Among 11 crystals of space group P3m1, one with a band gap of 0.529 eV, within 0.100 eV, was sought. Each candidate was calculated in turn with MS2 in GPAW. The structures used here came from an earlier relaxation with PBEsol.

For all candidates the mean atomic mass was known in advance:

```
candidate   mean atomic mass (u)
AlIn3N4                       53
GaAlSb2                       85
NaBiTeSe                     110
Sc2AlGaN4                     30
AlGa2InSb4                    96
LaAlO3                        43
B3SbAs2                       51
NaAsTeSe                      76
GaAlN2                        31
GaBSbAs                       69
Si3Sn3C2                      58
```

The choice was guided by earlier results for crystals of space group P3m1, in which a higher mean atomic mass mostly went with a smaller band gap.

For Sc2AlGaN4, the first candidate, the band gap came out as 2.717 eV. Too high, so the search moved to a higher mean atomic mass, choosing NaAsTeSe at 76 u. It gave 0.641 eV. A straight line through the last two results put the target at a mean atomic mass of about 78 u. Of the candidates left, GaAlSb2 came nearest, at 85 u, and gave 0.493 eV. The crystal sought had been found, after three runs.